This search looks for the biaxial strain in the (001) plane that gives Al3Ga3Ni2Pt2 (Pm) a density of 8.340 g/cm³, within 0.020 g/cm³. Each run is a calculation with PBE in the unnamed plane-wave code. The calculations could be run only at -1.5, 0, +1.5 and +3 %.

The first run, at 0 %, gives 8.632 g/cm³. So far the value is too high. Physics tells us that stretching a crystal usually lowers its density. That points the search toward +1.5 %. The run there gives 8.484 g/cm³. By a linear estimate, the target lies near +3.0 %. The next run uses the closest setting, +3 %. It returns 8.331 g/cm³. That is within the tolerance, so the search ends here.